Searching crystals that contain magnesium for a given band gap

Our goal is to find, among 11 crystals that contain magnesium, a crystal with a band gap of 3.4 eV, to within 0.2 eV. The band gap is calculated with HSE06+D3(BJ) in VASP, one candidate at a time. Before any of this, the structures had already been relaxed with PBE. To guide the choice we have the mean atomic mass for all candidates, as listed here.

```
candidate           mean atomic mass (u)
Mg3ZnO4 (C2/m)                      25.3
BaMg2Sb2 (P-3m1)                    85.9
MgO (rock salt)                     20.2
MgGeN2 (P-6m2)                      31.2
Mg2ZnSi3N6 (P31m)                   23.5
MgHgGeSe4 (I-4)                     87.6
Na2MgPb (P6_3/mmc)                  69.4
Mg6Te3Se2S (P-62m)                  59.9
MgCuF3 (P2/m)                       29.0
Mg3ZnHg2S6 (P3m1)                   61.0
CaMgH4 (P2_1/m)                     11.4
```

Among crystals that contain magnesium, earlier results show that a higher mean atomic mass mostly comes with a smaller band gap. This guides which candidate we try next.

Our first choice is MgGeN2, and we get 0.0 eV.

With the value below the target, MgO is tried next for its lower mean atomic mass of 20.2 u. The result is 6.2 eV.

The linear estimate from the last two results is a mean atomic mass of about 25.2 u. We take Mg3ZnO4 (25.3 u), the closest one left, and get 4.8 eV.

If we draw a straight line through the last two points, the target sits near a mean atomic mass of 30.4 u. The nearest remaining candidate is MgCuF3, at 29.0 u, which gives 3.4 eV.

This result is close enough to 3.4 eV, which makes it the crystal we were after.